The question is which of 13 films with (11-20) faces that contain phosphorus reaches an ionisation energy of 4.79 eV, within 0.03 eV. We answer it by calculating one candidate after the other with PBE+D3(BJ) in GPAW. Before these calculations, the structures were relaxed with a different method, PBE.

Earlier calculations have already provided the band gap for all candidates. They are collected in the following table.

| candidate | crystal structure | film | band gap (eV) |
|---|---|---|---|
| Al2PN(11-20) | P3m1 | 7.0 Å | 1.53 |
| Al5B5P2N8(11-20) | – | 7 Å, P at the surface | 1.71 |
| Mg2PBr(11-20) | R3m | 16.9 Å | 0.86 |
| In3As2P(11-20) | P3m1 | 4.3 Å | 1.69 |
| GaInSbP(11-20) | P3m1 | 6.4 Å | 0.36 |
| Al3As2P(11-20) | P3m1 | 8.0 Å | 1.23 |
| CdSnP2(11-20) | R3m | 8.5 Å | 0.57 |
| Li4CdP2(11-20) | R-3m | 4.4 Å | 1.35 |
| Ga2PN(11-20) | R3m | 7.1 Å | 0.98 |
| AlInP2(11-20) | R3m | 8.1 Å | 1.52 |
| Ga2InSb2P(11-20) | P3m1 | 6.5 Å | 0.48 |
| In3SbAsP(11-20) | P3m1 | 8.9 Å | 0.82 |
| In2PN(11-20) | P3m1 | 7.8 Å | 0.66 |

Earlier results for films with (11-20) faces that contain phosphorus show that those with a larger band gap mostly have a higher ionisation energy. We use this to guide the choice.

Our first candidate, Mg2PBr(11-20), has an ionisation energy of 5.04 eV. This is too high, so we turn to a crystal with a smaller band gap: CdSnP2(11-20), whose band gap is 0.57 eV. It gives 5.07 eV. For CdSnP2(11-20), the result went the wrong way despite the rule of thumb. Clearly the band gap does not decide everything, and the search goes on. Since we are above the target, we choose a crystal with a smaller band gap. GaInSbP(11-20), at 0.36 eV, gives 4.79 eV. This value is within the tolerance, so this crystal is the one we wanted.